Target: an ionisation energy of 4.68 eV, within 0.07 eV, among 10 films with (11-20) faces that contain sulfur. Each candidate is calculated in turn with LAK in VASP. The underlying structures come from a prior relaxation with PBEsol. The band gap of each candidate is known from earlier calculations:

```
candidate,crystal structure,film,band gap (eV)
Na2BiSbS4(11-20),–,"8 Å, Sb at the surface",2.2
Pb5TeSe2S2(11-20),R-3m,8.6 Å,1.5
CdHgS2(11-20),R3m,8.3 Å,1.6
Pb3SeS2(11-20),P-3m1,8.4 Å,1.7
Cd2SeS(11-20),P3m1,4.2 Å,2.7
Ge5Te2Se2S(11-20),R3m,8.0 Å,0.7
Rb3Sr3C3S2O7F3(11-20),–,"8 Å, S at the surface",3.5
GeS(11-20),R3m,22.6 Å,0.7
Hg2SeS(11-20),P3m1,8.5 Å,1.2
MgCdSeS(11-20),R3m,8.3 Å,2.9
```

Among films with (11-20) faces that contain sulfur, a larger band gap has mostly gone with a higher ionisation energy in earlier results. The search uses this as a guide.

We start with MgCdSeS(11-20), which gives 6.57 eV. Too high, so we move to a smaller band gap: Ge5Te2Se2S(11-20), with 0.7 eV, gives 4.65 eV. The result is within tolerance, and the search ends with this crystal after two runs.